# A screen of crystals that contain potassium for a chosen band gap

This search asks which of 15 crystals that contain potassium reaches a band gap of 3.27 eV, within 0.30 eV. The band gap is computed for a single candidate at each step, with HSEsol in the unnamed code. The geometries used here come from an earlier relaxation with PBEsol. The candidates and their mean atomic mass, which is known in advance, are as follows.

| candidate | mean atomic mass (u) |
|---|---|
| KAlTe2 (I4/mcm) | 80 |
| K2CrO4 (Cmcm) | 28 |
| K2AlInTe4 (I-42m) | 91 |
| K4ZnP2 (R-3m) | 41 |
| Rb5KF6 (C2/m) | 48 |
| K4CdP2 (R-3m) | 47 |
| KBeN (Cmce) | 21 |
| K2ZnHgAs2 (P-6m2) | 82 |
| KLaTi2O6 (Amm2) | 37 |
| RbK5F6 (C2/m) | 33 |
| KCd4P3 (R-3m) | 73 |
| K2BrClO6 (R3m) | 29 |
| K5Ba2Sb3 (I4/mmm) | 84 |
| KLaSn2O6 (P4/mmm) | 51 |
| K2ZnPbAs2 (P-6m2) | 83 |

For crystals that contain potassium, earlier results suggest a simple guide: a higher mean atomic mass usually comes with a smaller band gap.

We start with K2ZnPbAs2, whose band gap comes out as 0.00 eV. That is too low, so the next candidate should have a lower mean atomic mass: Rb5KF6, with 48 u. It gives 7.66 eV. A linear estimate from the last two results points to a mean atomic mass near 68 u. Among those left, KCd4P3 is closest with 73 u, and its result is 0.53 eV. Too low. We move to KLaSn2O6, whose mean atomic mass is lower at 51 u, and get 3.06 eV. That meets the target of 3.27 eV, and this crystal is the one we were after.